Which of 12 crystals that contain sulfur has a minimum direct gap of 0.420 eV, within 0.080 eV? I calculate the minimum direct gap with PBEsol in VASP, one candidate at a time.

As a guide, here is the known mean atomic mass of each candidate.

\begin{tabular}{lr}
\hline
candidate & mean atomic mass (u) \\
\hline
Zn2HgS3 (R3m) & 71 \\
Cd7HgS8 (Cm) & 78 \\
PbS2 (Fd-3m) & 90 \\
Zn5Se2S3 (I-4m2) & 58 \\
Cd3HgSeS3 (Pm) & 89 \\
BaCaS2 (R-3m) & 60 \\
Ge4Te2SeS (Cm) & 82 \\
GaInTeS (Pmn2\_1) & 86 \\
KAg2PS4 (I-42m) & 52 \\
Mg3FeS8 (R-3) & 32 \\
RbHSO4 (P2\_1/c) & 26 \\
InCd2AgS4 (Pmn2\_1) & 72 \\
\hline
\end{tabular}

Within crystals that contain sulfur, the earlier data show that a higher mean atomic mass usually means a smaller minimum direct gap. This guides which crystal I look at next.

My first calculation is for KAg2PS4, and it gives 1.701 eV.

To bring the value down, I go to a crystal with a higher mean atomic mass: Zn2HgS3 (71 u). It gives 0.669 eV.

Fitting a straight line through the two latest results, I estimate a mean atomic mass of about 76 u. No remaining crystal is closer than Cd7HgS8, with 78 u, which gives 0.849 eV.

I expected Cd7HgS8 to come closer, but its result moved away from the target. The mean atomic mass is clearly not all that counts, so I continue. To bring the value down, I go to a crystal with a higher mean atomic mass: GaInTeS (86 u). It gives 0.979 eV.

With GaInTeS the value moved the wrong way, which shows that the mean atomic mass is not the only thing that matters. The search goes on. To bring the value down, I go to a crystal with a higher mean atomic mass: PbS2 (90 u). It gives 0.293 eV.

The linear estimate from the last two results is a mean atomic mass of about 89 u. Among the remaining crystals, Cd3HgSeS3 with 89 u is nearest, and its result is 0.356 eV.

This is the crystal I was looking for, so the search ends here.